The question was which of these 11 crystals that contain scandium has a transverse speed of sound of 2.85 km/s, give or take 0.05 km/s. I ran the candidates one by one with MACE-MPA-0 in MACE.

Below is what earlier calculations give for the volume per atom of each candidate.

| candidate | volume per atom (Å³) |
|---|---|
| YScN2 (P4/mmm) | 13.289 |
| ScGaInN3 (Cm) | 14.012 |
| ScCrGa2 (P4/mmm) | 16.576 |
| Ba2ScBiO6 (P4/mmm) | 15.510 |
| Sc2CdSi2O8 (P-3c1) | 14.672 |
| ScHf2Nb (Pmm2) | 21.357 |
| La2ScTiO6 (P4/mmm) | 12.870 |
| BaSc2Si2O8 (P-3c1) | 17.126 |
| LaScAlBiO6 (R3) | 13.310 |
| Ca2ScTaO6 (Pmm2) | 13.612 |
| ScAsO4 (I4_1/amd) | 12.116 |

I chose by volume per atom. In earlier results for crystals that contain scandium, crystals with a larger volume per atom mostly have a lower transverse speed of sound.

I started with Ba2ScBiO6, which gave 3.16 km/s. Too high. Next was BaSc2Si2O8, with a larger volume per atom of 17.126 Å³. The result was 2.85 km/s. This one fits, so I stopped here.